Calculations with PBE in VASP were used to establish at which share of Ni replaced by Pd the lattice parameter c of FeNiB2 (Pmn2_1) comes to 4.00 Å, with a tolerance of 0.01 Å. Of all conceivable settings, runs are possible only at 0, 25, 75 and 100 %.

An initial calculation at 0 % resulted in 3.96 Å. The first run was made at the extreme end of the available settings, and its result was too low. Only settings on one side therefore remain, and 25 % was taken next. It gave 4.00 Å. The required value of 4.00 Å is reproduced within the tolerance. No further settings were tried.